This search varies the thickness of a film with (11-20) faces for ZnCdTe2 (P3m1). The target is a minimum direct gap of 2.99 eV, give or take 0.03 eV. The calculations use PBE0@PBE in GPAW 26.7.0. The geometries used here were relaxed with r2SCAN first. We can run at 6.6, 8.8, 11 and 13.3 Å. No other settings are possible.

At 8.8 Å, the first run yields 3.20 eV. Too high so far. To find the direction, we try 13.3 Å. The result is 2.86 eV. The target lies between the results at 8.8 Å and 13.3 Å. The next run is at 11 Å, between the two. It gives 2.99 eV. This is within the tolerance of the target, 2.99 eV. The search ends here, after three runs.

All runs described above are listed here in order.

| thickness (Å) | minimum direct gap (eV) |
|---|---|
| 8.8 | 3.20 |
| 13.3 | 2.86 |
| 11 | 2.99 |